### Pressure needed for a given mean nearest-neighbour distance in In2CdSe4 (I-42m)

The question here is at which pressure the mean nearest-neighbour distance of In2CdSe4 (I-42m) reaches 2.625 Å, within 0.003 Å. It is answered with RPBE calculations in GPAW. Calculations for this entry are available only at 0, 1.5, 3 and 4.5 GPa.

The first run, at 0 GPa, gives 2.670 Å. The value so far is too high, and since pressure usually brings the atoms closer together, the next setting to try is 1.5 GPa, which gives 2.648 Å.

A straight line through the last two runs reaches the target at about 3.1 GPa. The nearest available setting is 3 GPa, which gives 2.630 Å. That moved toward the target without reaching it. Going further, to 4.5 GPa, gives 2.615 Å. Although 3 GPa and 4.5 GPa are adjacent settings whose results enclose the target of 2.625 Å, neither falls within the tolerance, so the search finds no match. Of the two, 3 GPa comes closest at 2.630 Å. A linear interpolation between them suggests the target would be reached near 3.5 GPa.